**Screening crystals that contain zinc by band gap**

The aim was to find, among 8 crystals that contain zinc, one whose band gap is 1.71 eV to within 0.09 eV, calculating candidates one after another with r2SCAN-L in VASP.

Earlier calculations provide the formation energy for the candidates, as summarised in the table.

```
candidate   structure  formation energy (eV/atom)
MgScZn2       Heusler                       -0.31
ZnGeAs2         I-42d                       -0.20
CaZnO2          P-4m2                       -2.22
MgZnGe2As4        I-4                       -0.26
ZnSnO3            R-3                       -1.67
ZnSiO3            R-3                       -2.24
Zn3TeS2          P3m1                       -0.74
ZnGeO3            R-3                       -1.68
```

Earlier results for crystals that contain zinc show that those with a higher formation energy mostly have a smaller band gap, which guides the choice among these candidates. Starting with ZnGeAs2, we obtain 0.35 eV. This is too low, so we turned to a crystal with a lower formation energy: Zn3TeS2, whose formation energy is -0.74 eV/atom, gives 0.58 eV. Since the result is too low, we chose ZnSnO3, whose formation energy is lower at -1.67 eV/atom, and obtained 1.71 eV. With this the target of 1.71 eV is met within the tolerance, and this crystal is the answer.